**Selection from crystals that contain caesium for a given minimum direct gap**

14 crystals that contain caesium are candidates. Target minimum direct gap: 7.00 eV, within 0.20 eV. Each is calculated in turn with LDA (VWN) in FLEUR MaX-R8.1. The input structures are PBEsol relaxed structures.

Known mean atomic mass of the candidates:

```
candidate           structure  mean atomic mass (u)
Cs3Bi                   Fm-3m                   152
CsPbI3       cubic perovskite                   144
CsPbF3       cubic perovskite                    79
Cs2PdCl4               P4/mmm                    73
CsCaF3       cubic perovskite                    46
Cs2LiBiBr6              Fm-3m                    96
CsPbBr3      cubic perovskite                   116
CsBiS2                   R-3m                   102
CsGeBr3      cubic perovskite                    89
CsSrF3       cubic perovskite                    56
CsPbCl3      cubic perovskite                    89
Cs2Ca2BrCl5              Cmmm                    60
CsNaSe                 P4/nmm                    78
CsK2Sb                Heusler                    83
```

For crystals that contain caesium, earlier results link a higher mean atomic mass mostly to a smaller minimum direct gap, which guides the next choice.

Run 1 is CsPbBr3, with minimum direct gap at 1.39 eV. The result is too low, so CsCaF3 follows, its mean atomic mass lower at 46 u. Result 6.95 eV. That meets the target. The search ends with this crystal after two runs.